Target: a density of 11.114 g/cm³ for Au2O3 (Fdd2), within 0.040 g/cm³. I vary the pressure and calculate with PET-OMat-S, using UPET. I can only run the calculation at 0, 2, 4 and 6 GPa.

First run, at 0 GPa: 10.602 g/cm³. So far the result is too low. I know that pressure raises the density. That points to 4 GPa, and there I got 11.131 g/cm³. This result is within the tolerance, so no further runs are needed. Between the runs, the exact target of 11.114 g/cm³ would lie at about 3.87 GPa.